Target lattice parameter a of FeS2 (Pa-3): search over the pressure

We search for the pressure that gives FeS2 (Pa-3) a lattice parameter a of 5.34 Å within 0.01 Å. The lattice parameter a is calculated with PBEsol in GPAW. Only the settings 0, 5, 10, 15 and 20 GPa are available for calculation.

Starting at 15 GPa, the result is 5.22 Å. The search has so far given a value that is too low. We used the fact that pressure usually shortens the lattice parameters to choose the next setting. That setting is 5 GPa. The result is 5.29 Å. Drawing a straight line through the last two runs gives about -2.1 GPa. At 0 GPa, the nearest available setting, the result is 5.34 Å. This is within the tolerance. The search is complete.

The following table gives every run described above, in the order of execution.

| pressure (GPa) | a (Å) |
|---|---|
| 15 | 5.22 |
| 5 | 5.29 |
| 0 | 5.34 |